**Finding among crystals of the NiAs type a crystal with a target longitudinal speed of sound**

Using r2SCAN in GPAW 26.7.0, we calculated the longitudinal speed of sound of one candidate at a time, looking among 12 crystals of the NiAs type for a value of 6.9 km/s within 0.2 km/s. The mean atomic mass of each candidate was already known and was listed in the table below.

```
candidate,mean atomic mass (u)
SiGe,50
PdTe,117
GeSn,96
SnTe,123
AlN,20
NbS,62
TaC,96
HfC,95
AlP,29
GaAs,72
LiBr,43
TaAs,128
```

Earlier data on crystals of the NiAs type showed a higher mean atomic mass mostly paired with a lower longitudinal speed of sound. The next candidate was chosen with this in mind.

The first candidate was SnTe, whose longitudinal speed of sound came out as 3.3 km/s.

Since the value was below the target, the search moved to a lower mean atomic mass with NbS, at 62 u, which gave 7.0 km/s.

For NbS, the calculation gave 7.0 km/s, which met the target of 6.9 km/s.